The question here concerns KIO3 (R3m): for what biaxial strain in the (10-10) plane is its volume per atom equal to 17.707 Å³, within 0.030 Å³? I address it with rev-vdW-DF2, as implemented in VASP 6.6.1. The available data are limited to the settings -0.8, 0, +0.8 and +1.6 %.

The first run, at −0.8 %, gives 17.155 Å³. The search has so far produced a value that is too low. As stretching a crystal usually gives it more volume, the setting to try next is 0 %. Its result is 17.332 Å³.

The straight line through the previous two results meets the target near +1.69 %. I chose +1.6 % as the closest setting and obtained 17.719 Å³. This meets the target of 17.707 Å³ within the tolerance, which concludes the search.